### How to find the strain along [001] under uniaxial stress that gives CsKHCl (P4mm) a wanted mean nearest-neighbour distance

At which strain along [001] under uniaxial stress does the mean nearest-neighbour distance of CsKHCl (P4mm) reach 2.8792 Å, within 0.0005 Å? We answer this with calculations using PBEsol in VASP 6.6.1. Runs are available at -1.2, 0, +1.2 and +2.4 % and at no other settings.

Starting at 0 %, the calculation returns 2.8847 Å.
That is too high. With one run we cannot yet tell which way to go, so we try -1.2 % next and get 2.8895 Å.
The straight line through our last two points crosses the target near +1.4 %. Running at +1.2 %, the closest setting, gives 2.8813 Å.
Since the last step helped but fell short, the next run is at +2.4 %, further along. It gives 2.8795 Å.
That result is close enough to 2.8792 Å, and we can stop.